For GeS2 (I-42d), the share of Ge replaced by Sn is varied until the lattice parameter c is within 0.03 Å of 9.11 Å. The runs use PBEsol in VASP 6.6.1. The available settings are limited to 0, 25, 50, 75 and 100 %.

Starting at 100 %, the result is 10.03 Å. The first run used the setting at one end of the range. Its value was too high. Only settings on one side are left, so 50 % is next. It gives 9.41 Å. Fitting a straight line to the last two results puts the target near 26 %. The run is made at 25 %, the nearest available setting, giving 9.17 Å. The change was in the right direction but too small. A run further on, at 0 %, gives 9.01 Å. Between 0 % and 25 % no further setting is available, and the target of 9.11 Å falls between their results. Neither is close enough. 25 % comes nearest with 9.17 Å. A linear estimate puts the target at roughly 16 %.